Adjusting the share of Ge replaced by Pb to obtain a given gap between filled and empty levels in GeO2 (rutile)

The aim here is to find the share of Ge replaced by Pb that gives GeO2 (rutile) a gap between filled and empty levels of 3.648 eV within 0.070 eV. All calculations were done with DD-r2SCANH+SOC in the unnamed code. Before these calculations, I relaxed all structures with HSE06. Only 0, 6.25, 12.5 and 25 % can be used as settings.

Starting at 12.5 %, I obtain 4.256 eV.

Because the result is too high and a single point gives no direction, the next run was at 0 %. It yields 5.084 eV.

Drawing a straight line through the two most recent results puts the target at roughly 21.7 %. The nearest setting I can use is 25 %. It gives 3.667 eV.

This is within the tolerance of the target, so I stopped the search here.

Below, each run mentioned in the text appears in the order in which I performed it.

```
share replaced (%),gap between filled and empty levels (eV)
12.5,4.256
0,5.084
25,3.667
```